**Screening crystals that contain titanium by shear modulus**

This report follows a search among 15 crystals that contain titanium. The target is a shear modulus of 180.4 GPa within 7.0 GPa, and we calculate each candidate with MACE-MPA-0 in MACE.

The table shows the volume per atom of every candidate, taken from earlier calculations.

| candidate | structure | volume per atom (Å³) |
|---|---|---|
| Ti4In2SiO | P-3m1 | 16.1 |
| TiNbNO3 | P2_1 | 10.7 |
| TiMnS4 | P2_1/c | 16.3 |
| Ti2PdPtSi2 | Pmn2_1 | 14.9 |
| HfTi2NbO8 | Cmm2 | 11.7 |
| TiWSi4 | F222 | 13.7 |
| Ti4FeCuIr2 | R-3m | 14.6 |
| Ba4TiRuO8 | Cmmm | 15.9 |
| Ti3CN2 | P2_1/m | 9.7 |
| Ti3C2N | P-3m1 | 10.0 |
| TiWTe8 | P422 | 29.1 |
| Ti3Al3CoIr2Ru3 | Imm2 | 14.0 |
| Ti2Nb2C3N | I4/mmm | 10.6 |
| Ti2N2O | Cc | 10.7 |
| TiTaAl4 | Amm2 | 15.8 |

Earlier results for crystals that contain titanium show that those with a larger volume per atom mostly have a lower shear modulus, and this guides the choice. Our first calculation, for Ti4In2SiO, yields a shear modulus of 31.5 GPa. We are below the target and move to a smaller volume per atom: Ti3C2N, at 10.0 Å³, yields 200.0 GPa. The result is too high, so we move to a crystal with a larger volume per atom: HfTi2NbO8, with 11.7 Å³. It gives 79.7 GPa. A linear estimate from the last two results suggests a volume per atom of roughly 10.3 Å³. The closest remaining candidate is Ti2Nb2C3N, with 10.6 Å³, whose calculation yielded 184.9 GPa. With this result the crystal matches 180.4 GPa, and the search stops after four runs.